The band gap of CsRbSc2Se4 (C2/m) as a function of strain along [001] under uniaxial stress

The aim here is to find the strain along [001] under uniaxial stress at which the band gap of CsRbSc2Se4 (C2/m) reaches 1.342 eV, within 0.004 eV. The calculations use PBE in GPAW. The settings available for the runs were -1.5, -1, -0.5 and 0 %, and no others.

Starting with -1.5 %, we get 1.313 eV.

Our first run used the outermost setting there is, and the value it gave is too low. That leaves just one side to explore, so we move on to -1 %, which yields 1.342 eV. Since the result now agrees with the target within the tolerance, no further runs are needed.